Which of 9 crystals of the Cu3Au type has a minimum optical phonon frequency of 87 cm⁻¹, within 1 cm⁻¹? The minimum optical phonon frequency is calculated for one candidate at a time with optB88-vdW in SIESTA 5.4.2. The volume per atom of each candidate, known from earlier calculations, is listed below.

```
candidate  volume per atom (Å³)
FePt3                    15.072
TiPt3                    15.438
Al3Ag                    17.358
MgAg3                    17.877
Ag3Au                    17.933
NiPt3                    14.668
CrPt3                    15.059
Ag3Sn                    19.612
AlPt3                    15.222
```

Among crystals of the Cu3Au type, a larger volume per atom has mostly gone with a lower minimum optical phonon frequency in earlier results. The choice of candidates follows this rule.

The first candidate, Ag3Au, gives a minimum optical phonon frequency of 95 cm⁻¹. Too high, so the search turns to a larger volume per atom, choosing Ag3Sn (19.612 Å³), which gives 87 cm⁻¹. The search ends here, as this crystal fulfils the requirement.